Choosing among crystals that contain tungsten by formation energy

We search 17 crystals that contain tungsten for a formation energy of -2.908 eV/atom, with a tolerance of 0.100 eV/atom, calculating one candidate at a time with r2SCAN in GPAW 26.7.0. We already know the mean atomic mass of all the candidates. The values are listed below.

```
candidate        mean atomic mass (u)
Ta3Nb3W2 (Pmmm)                 148.7
WMo2N3 (Cm)                      69.6
TaWSi2 (Pmc2_1)                 105.2
WMoO6 (P4/mmm)                   47.0
W3MoSi8 (P2/m)                   72.7
Ti3WSi2Ge2 (Pm)                  66.1
TiCu6W (Pmm2)                    76.6
TaNb2WO8 (Cmm2)                  56.5
WSiGe (Fdd2)                     94.9
TaNbW2O8 (Cmm2)                  64.1
RuWN (P4/nmm)                    99.6
Hf2NbWC4 (C2/m)                  85.2
Al6WO12 (R-3)                    28.3
TaW2N3 (P-6m2)                   98.4
RuW3Mo2 (Amm2)                  140.7
NbW3 (R-3m)                     161.1
NbWSiC (R3m)                     79.2
```

Previous work on crystals that contain tungsten shows that a higher mean atomic mass mostly comes with a higher formation energy, which gives us a sensible order in which to try the candidates.

The first candidate is TaNb2WO8, whose formation energy comes out at -2.593 eV/atom. This is too high, so the next candidate should have a lower mean atomic mass: WMoO6, with 47.0 u. It gives -2.115 eV/atom. This result for WMoO6 goes against the rule of thumb, moving away from the target. The mean atomic mass is evidently not the only factor, so the search goes on. Since the value is too high, we try Al6WO12, whose mean atomic mass is lower at 28.3 u. The result is -2.938 eV/atom. This is the crystal we were looking for, so the search stops here.